The aim is to find the strain along [001] under uniaxial stress at which B2PN (P-4m2) reaches a Debye temperature of 1303.6 K, to within 0.5 K. We use PBEsol calculations, run in Quantum ESPRESSO 7.5. The settings we can compute are limited to -1, -0.5, 0, +0.5 and +1 %.

To begin with, we calculate at -1 % and get 1308.1 K. A first run at the outermost setting gave a value that was too high. The only way to go from there is toward the other end, so we tried -0.5 % next and got 1306.0 K. From a straight line through the two latest points, the target should lie near +0.07 %. At 0 %, the nearest available setting, we get 1303.5 K. With that, the result is within the tolerance and the search is done.